A target ionisation energy among films with (11-20) faces

The question: which of 12 films with (11-20) faces has an ionisation energy of 5.48 eV, within 0.10 eV? We calculate the ionisation energy with HSE06 in VASP, one candidate at a time. The crystal structures had been relaxed beforehand, using r2SCAN.

For reference, these are the band gaps of the candidates from earlier calculations.

| candidate | crystal structure | film | band gap (eV) |
|---|---|---|---|
| MgHg2Te2S(11-20) | P3m1 | 6.7 Å | 1.8 |
| SrBi2O6(11-20) | P-31m | 8.4 Å | 2.3 |
| NaYbS2(11-20) | R-3m | 3.9 Å | 4.0 |
| Al4GaSb2As3(11-20) | R3m | 6.2 Å | 0.8 |
| MgZn2Se3(11-20) | P3m1 | 4.1 Å | 3.5 |
| Pb2TeS(11-20) | R-3m | 10.9 Å | 0.6 |
| Al4Sb3As(11-20) | R3m | 10.7 Å | 1.2 |
| Sr2Au2AsP(11-20) | P-6m2 | 4.4 Å | 1.3 |
| AlTlAsP(11-20) | P3m1 | 8.2 Å | 1.6 |
| InBiTe2(11-20) | R-3m | 4.5 Å | 1.0 |
| GaIn4As5(11-20) | R3m | 6.4 Å | 1.0 |
| KBrO3(11-20) | R3m | 8.9 Å | 5.8 |

Among films with (11-20) faces, a larger band gap mostly goes with a higher ionisation energy, according to earlier results. That helps us pick the next candidate.

We begin with KBrO3(11-20), which gives 7.58 eV.

Since the result is above the target, we pick MgZn2Se3(11-20), with a smaller band gap of 3.5 eV. Result: 6.55 eV.

A straight line through the last two results puts the target at a band gap of about 1.1 eV. Of those left, Al4Sb3As(11-20) comes nearest (1.2 eV), and it gives 5.37 eV.

A linear estimate from the last two results points to a band gap of roughly 1.4 eV. The closest remaining candidate is Sr2Au2AsP(11-20), at 1.3 eV, which gives 3.92 eV.

The rule of thumb fails for Sr2Au2AsP(11-20), whose result moves away from the target. The band gap is not everything, so the search goes on. Since the result is below the target, we pick MgHg2Te2S(11-20), with a larger band gap of 1.8 eV. Result: 5.85 eV.

By a linear estimate, the target should sit at a band gap near 1.7 eV. So we try AlTlAsP(11-20), whose band gap of 1.6 eV is closest, and obtain 5.48 eV.

The result for AlTlAsP(11-20) is 5.48 eV, which meets the target of 5.48 eV, and we stop after six runs.